Selecting from crystals of space group P3m1 by band gap on the k-point mesh

We search 10 crystals of space group P3m1 for a band gap on the k-point mesh of 0.13 eV. The tolerance is 0.02 eV. Candidates are calculated one after the other with r2SCAN in VASP. The structures come from an earlier relaxation with PBE+U. Gaps under 0.1 eV are given as zero.

We already know the mean atomic mass of all candidates. The table shows it.

```
candidate	mean atomic mass (u)
YCr3AgO8	36.98
Zn7CdCo2O10	42.40
NaYV3O8	30.21
Sr6Cr5PtO18	42.29
Mg7Mn5O12	26.53
MgZn4Co3O8	36.91
Ba2CoRuO6	53.07
LiErV3O8	35.00
YV3CuO8	33.33
MnCo4O5	37.07
```

Earlier results for crystals of space group P3m1 show that a higher mean atomic mass mostly goes with a smaller band gap on the k-point mesh. This guides the choice. We start with YV3CuO8. It gives 0.42 eV. Too high, so a crystal with a higher mean atomic mass is tried: MgZn4Co3O8, at 36.91 u, which gives 0.23 eV. By a straight line through the last two points, the target lies near a mean atomic mass of 38.79 u. We take MnCo4O5, with 37.07 u, and obtain 0.12 eV. This crystal matches the target of 0.13 eV. No further candidates are needed.